The aim here is to find the pressure that gives Zr2HfO6 (P-3m1) a minimum direct gap of 5.628 eV within 0.010 eV. All calculations were done with HSE06@PBE in GPAW 26.7.0. Before these calculations, I relaxed all structures with PBE. Only 0, 2, 4 and 8 GPa can be used as settings.

The first run, at 0 GPa, gives 5.543 eV. The value from the first run, taken at an end of the range, was too low. The settings left to try all lie on the same side of it. Of these, 2 GPa is next, with a result of 5.572 eV.

A linear estimate from the last two points gives about 5.9 GPa, so I chose the nearest available setting, 4 GPa. This yields 5.600 eV. That moved the result toward the target without reaching it, so the next run was further along, at 8 GPa. It yields 5.648 eV. Between the neighbouring settings 4 GPa and 8 GPa the result crosses the target of 5.628 eV, but neither run falls within the tolerance. Of the two, 8 GPa is closer, at 5.648 eV. Interpolating linearly, I estimate that the target would be reached at about 6.3 GPa.